## How we set the lattice parameter b of HfSnO4 (Cmmm) by changing the pressure

We wanted to find the pressure at which HfSnO4 (Cmmm) had a lattice parameter b of 6.846 Å, give or take 0.005 Å. For that we ran PBE in CP2K. Only the settings 0, 2.5, 5 and 7.5 GPa are admissible for the calculations.

To begin with we ran at 0 GPa, and the result was 6.878 Å. Since pressure usually shortens the lattice parameters, and our value was too high, we went to 2.5 GPa next. It came out at 6.843 Å. This was close enough to 6.846 Å, so no further runs were needed.